What we set out to find was the strain along [111] under uniaxial stress that brought the transverse strain of GaP (zinc blende) to 0.51 % within 0.05 %, using MACE-MPA-0 calculations in MACE 0.3.16. Only the settings -2, -1, +1 and +2 % are admissible for the calculations.

We started at -1 % and got 0.24 %.

At this point the value was too low. We knew that a crystal that is stretched in one direction usually shrinks across it, so we moved to -2 %, which gave 0.48 %. That landed within the tolerance, which ended the search.